**Setting the strain along [100] under uniaxial stress to reach a chosen volume per atom in Al2GaInN4 (Pm)**

At which strain along [100] under uniaxial stress does the volume per atom of Al2GaInN4 (Pm) come to 12.008 Å³? We accept results within 0.007 Å³. The calculations use PBEsol in ABINIT 10.8.3. The runs are limited to -0.75, 0, +0.75 and +1.5 %.

The first run is at 0 %. It gives 11.913 Å³.

It is known that stretching a crystal usually gives it more volume. The current value is too low, so the next setting was +1.5 %. This run gave 12.013 Å³.

That is close enough to the target of 12.008 Å³. The search stops here.